We looked for the biaxial strain in the (001) plane at which LaB6 (Pm-3m) has a density of 4.87 g/cm³, to within 0.01 g/cm³, using PBE in VASP 6.6.1. The possible settings were -2.4, -1.6, -0.8 and 0 %, and runs were restricted to these.

We started at 0 %, which gave 4.72 g/cm³. Because stretching a crystal usually lowers its density and the last result was too low, the next setting followed directly: −0.8 %. Its run gave 4.79 g/cm³. A straight line through the last two runs reached the target at about −1.71 %. The nearest available setting was −1.6 %, which gave 4.87 g/cm³. This was close enough to 4.87 g/cm³, which ended the search after three runs.